Task: find the share of Rh replaced by Co at which Rh (fcc) has a maximum atomic spin moment of 2.05 μB, within 0.02 μB. The runs use r2SCAN in VASP. The available settings are 25, 50, 75 and 100 %, and no others.

At 25 %, the first run gives 2.25 μB.

The first run sat at an end of the range. Its value was too high. So only the settings on one side are left. We try 75 % next and get 2.06 μB. That is close enough. The search took two runs.